### Search over biaxial strain in the (0001) plane for a chosen electronic permittivity of Cs2O (R-3m)

This section looks for the biaxial strain in the (0001) plane that gives Cs2O (R-3m) an electronic permittivity of 4.593, within 0.010. All runs use PBEsol in VASP 6.6.1. Calculations are available only at -1.5, 0, +1.5 and +3 %.

The first run is at -1.5 %. It gives 4.736. A value that is too high came from the first run. That run used a setting at the end of the range. The remaining candidates all lie on one side. +1.5 % comes next. The result is 4.590. The target of 4.593 is reached within the tolerance. The search ends after two runs. An exact value of 4.593 corresponds to about +1.44 %, by interpolation between the runs.